Selection by maximum zone-centre phonon frequency without LO shift within crystals of space group P4mm

The task is to identify, among 11 crystals of space group P4mm, one with a maximum zone-centre phonon frequency without LO shift of 790.5 cm⁻¹ within 6.0 cm⁻¹. Calculations with PET-OMat-S in UPET 0.3.1 are carried out for one candidate at a time.

The mean nearest-neighbour distance of each candidate is known from earlier calculations and is listed below.

| candidate | mean nearest-neighbour distance (Å) |
|---|---|
| SrMn2Si2 | 2.4930 |
| Fe2Co3Pd3 | 2.5359 |
| Ti2Nb2Cu5Ag | 2.6435 |
| Al3NiCuPt | 2.5711 |
| CuRhMo2 | 2.6345 |
| ZrTiPb2O6 | 2.0494 |
| Mn3Cu3Sn2 | 2.7217 |
| TiTaNb2 | 2.8493 |
| Mn3Fe3Sn2 | 2.6787 |
| Hf2Sn2PI | 2.8745 |
| Al3CoPtRh | 2.5567 |

Earlier results for crystals of space group P4mm show that those with a larger mean nearest-neighbour distance mostly have a lower maximum zone-centre phonon frequency without LO shift, and this guides the choice of candidates.

The first candidate is Mn3Cu3Sn2, whose maximum zone-centre phonon frequency without LO shift comes out as 249.1 cm⁻¹. As the value is too low, the search moved to a smaller mean nearest-neighbour distance, taking ZrTiPb2O6 (2.0494 Å). The outcome was 794.6 cm⁻¹. This crystal is therefore the one sought, and the search is concluded after two runs.